Finding among crystals that contain gallium a crystal with a given band gap

To find which of 12 crystals that contain gallium reaches a band gap of 0.6 eV within 0.1 eV, the candidates are calculated in turn with WC in SIESTA. Before these calculations, the structures had been relaxed with a different method, r2SCAN. The candidates are listed below together with their mean atomic mass, which does not need to be calculated.

<table>
<tr><th>candidate</th><th>structure</th><th>mean atomic mass (u)</th></tr>
<tr><td>Ga3Te2S</td><td>P-3m1</td><td>82.7</td></tr>
<tr><td>GaInO3</td><td>R3c</td><td>46.5</td></tr>
<tr><td>Nb2GaC</td><td>P6_3/mmc</td><td>66.9</td></tr>
<tr><td>Sr2GaSbO6</td><td>I4/m</td><td>46.3</td></tr>
<tr><td>GaSiP</td><td>R3m</td><td>42.9</td></tr>
<tr><td>Cr4AlGa</td><td>P4/nmm</td><td>50.8</td></tr>
<tr><td>AlGa3As2P2</td><td>R3m</td><td>56.0</td></tr>
<tr><td>Al3GaIn2As3P3</td><td>Cm</td><td>58.2</td></tr>
<tr><td>Ga5As3P2</td><td>Imm2</td><td>63.5</td></tr>
<tr><td>AlGaIn2Sb4</td><td>R3m</td><td>101.7</td></tr>
<tr><td>Al2GaSb3</td><td>P3m1</td><td>81.5</td></tr>
<tr><td>GaAlSb2</td><td>R3m</td><td>85.1</td></tr>
</table>

For crystals that contain gallium, earlier results indicate that the band gap is mostly smaller where the mean atomic mass is higher. The search uses this to decide which candidate to try. The first candidate is GaAlSb2, with a calculated band gap of 0.3 eV. To bring the value up, the next candidate should have a lower mean atomic mass. The choice is Al2GaSb3, at 81.5 u, which gives 0.5 eV. With this result inside the tolerance, the crystal is identified, and the workflow stops after two runs.